**TaCo3 (Cu3Au type): solving for the strain along [111] under uniaxial stress at a wanted density**

The aim is the strain along [111] under uniaxial stress at which TaCo3 (Cu3Au type) has a density of 12.743 g/cm³ (tolerance 0.020 g/cm³). Runs were done with PET-OMAD-S in UPET. Only -3, -1.5, 0, +1.5 and +3 % can be run, and nothing in between.

I began at 0 % and got 12.858 g/cm³.

The last value is too high, and stretching a crystal usually lowers its density. The next setting is therefore +1.5 %, with a result of 12.748 g/cm³. This is on target: 12.748 g/cm³ at +1.5 %. Total: two runs.